Calculations with MACE-MPA-0 in MACE 0.3.16 are used to find the share of Ag replaced by Na at which AlAg2BS4 (I-4) attains a lattice parameter b of 9.40 Å, to within 0.04 Å. Runs can be carried out at 0, 25, 50, 75 and 100 %, and at no other setting.

At 100 %, the initial run gives 8.48 Å. The value from the first run, made at the end of the available range, is too low. The search accordingly moves to the settings that remain on one side, beginning with 75 %, which gives 8.68 Å. The direction was correct but the change too small. A run further on, at 25 %, yields 9.49 Å. The runs at 25 % and 75 % enclose the target. An intermediate setting, 50 %, gives 9.38 Å. The target of 9.40 Å is thereby met within the tolerance, and the search ends after four runs.